This search looks for the biaxial strain in the (0001) plane that gives CaZnCdSb2 (P3m1) a density of 5.72 g/cm³, within 0.01 g/cm³. All runs use PBEsol in VASP 6.6.1. Calculations can be done for -2, -1, 0, +1 and +2 % and for no other settings.

At 0 %, the first calculation gives 5.78 g/cm³. The value so far is too high. It is known that stretching a crystal usually lowers its density. So the next setting is +2 %. It gives 5.65 g/cm³. A straight line through the last two runs reaches the target at about +0.9 %. The nearest available setting is +1 %. It gives 5.72 g/cm³. This lies within the tolerance. The search ends.